We look for the share of Nb replaced by W that gives Nb (bcc) an elastic constant C11 of 299.97 GPa, within 20.00 GPa. Each run is a MACE-MPA-0 calculation in MACE. Pick the setting from this list: 0, 12.5, 62.5 and 100 %. Other values cannot be run.

The first run is at 62.5 %. It gives 511.38 GPa. Too high. With only one run, the direction is unknown. So we try 12.5 % next and get 301.78 GPa. This is close enough to 299.97 GPa. We stop after two runs.